## The density of VMoSe2S2 (P-6m2) as a function of pressure

The study seeks the pressure at which VMoSe2S2 (P-6m2) has a density of 5.88 g/cm³, within 0.02 g/cm³. We run LDA in CP2K to find it. Runs are available at 0, 1.5, 3 and 4.5 GPa and at no other setting.

The search begins at 0 GPa, which gives 5.71 g/cm³.

The value so far is too low. Since pressure raises the density, the search moves to 1.5 GPa, which gives 5.88 g/cm³. The value is close enough to the target, so the search concludes after two runs.